To determine which of 15 crystals that contain copper has a transverse speed of sound of 2.090 km/s (tolerance 0.050 km/s), successive PET-OMat-S calculations were performed in UPET 0.3.1, one candidate at a time.

The mean atomic mass of every candidate is known in advance and is given in the following table.

| candidate | structure | mean atomic mass (u) |
|---|---|---|
| Li2CuWMoO8 | P1 | 37.3 |
| CoCu2Ag | R-3m | 73.5 |
| Cu8Pt | I4/mmm | 78.2 |
| ZnCuAgSnSe4 | C2 | 83.9 |
| In8CoCuPd2 | P422 | 104.5 |
| AlCu2Ag | P-3m1 | 65.5 |
| CuAgAs2S2 | Pmn2_1 | 64.2 |
| Cu3Au | Cu3Au type | 96.9 |
| NiCu4 | R-3m | 62.6 |
| CoNi2Cu2 | R3m | 60.7 |
| CoNi2Cu | R-3m | 60.0 |
| Cu2AgSn | Amm2 | 88.4 |
| Cu4AuPd3 | Pmm2 | 96.3 |
| Co2NiCu | P-6m2 | 60.0 |
| AlCuAg | P3m1 | 66.1 |

In previous work on crystals that contain copper, crystals with a higher mean atomic mass were found for the most part to have a lower transverse speed of sound. This observation informed the order in which candidates were examined. The search started with Cu3Au, yielding 1.859 km/s. Since the value was too low, Cu2AgSn was calculated next, its mean atomic mass of 88.4 u being lower. The result was 1.563 km/s. Cu2AgSn did not follow the expected trend and moved the result away from the target. Since the mean atomic mass evidently does not account for everything, further candidates were calculated. With the result below the target, the search moved to AlCuAg, whose mean atomic mass is lower at 66.1 u, and obtained 2.084 km/s. As the value lies within the tolerance, this is the crystal sought, found after three runs.